# Finding a given volume per atom among crystals that contain strontium

The target is a volume per atom of 23.99 Å³, within 1.00 Å³, among 11 crystals that contain strontium. Each candidate's volume per atom is calculated in turn with PET-OMat-S in UPET.

The mean atomic mass of each candidate is already known and is listed below.

```
candidate,structure,mean atomic mass (u)
BaSrTi2O6,Imm2,41.67
Sr2Ca2InBi,Pmm2,96.53
SrCaMn2Bi4,P4mm,134.19
SrTi2Si2,P-3m1,47.90
Sr3Ca,Cu3Au type,75.73
BaSrZr2O6,Fm-3m,50.34
SrCa3Si8,C222,36.04
SrCaAl7Ge,P4mm,38.92
SrNiWPbO6,F-43m,63.33
SrPb,Cmcm,147.41
SrZrGa2Pb2,Amm2,122.11
```

Earlier results for crystals that contain strontium point to a rule that holds for most of them: a higher mean atomic mass goes with a larger volume per atom. The candidates were picked on that basis.

The search begins with SrCaMn2Bi4, whose volume per atom is 29.02 Å³. Since the value is too high, the next choice is Sr2Ca2InBi, whose mean atomic mass is lower at 96.53 u. The result is 37.78 Å³. Contrary to expectation from mean atomic mass, the result for Sr2Ca2InBi lies further from the target. The search continues with another candidate. Since the value is too high, the next choice is SrTi2Si2, whose mean atomic mass is lower at 47.90 u. The result is 24.03 Å³. This is the crystal in question. The search is finished after three runs.